The task is to find the share of O replaced by Se at which MgO (rock salt) has a volume per atom of 17.6 Å³, within 0.5 Å³. The runs use PET-OMAD-S in UPET 0.3.1. The set of possible settings is fixed. It consists of 0, 25, 75 and 100 %.

A first calculation at 100 % yields 20.2 Å³.

A value that is too high at an end setting leaves one direction open. The search takes that direction. 25 % gives 12.6 Å³.

From the last two runs, a straight line puts the target at about 74 %. At 75 % the value is 17.9 Å³.

This lies within the tolerance. The search ends.